Controlling the density of WMo2N3 (P6_3/mmc) with the pressure: a worked exercise

Our target is a density of 11.803 g/cm³ for WMo2N3 (P6_3/mmc), with a tolerance of 0.010 g/cm³. The quantity to vary is the pressure. Calculations are done with MACE-MPA-0 in MACE. Runs are possible only at the settings 0, 2.5, 5 and 7.5 GPa.

At 2.5 GPa, the calculation gives 11.677 g/cm³. Physics helps here: pressure raises the density. The current value is too low. So we move to 5 GPa. Its result is 11.741 g/cm³. From the last two points, a straight line predicts the target at roughly 7.4 GPa. We choose 7.5 GPa, which is closest. The result is 11.803 g/cm³. The value matches the target within the tolerance. The search is complete after three runs.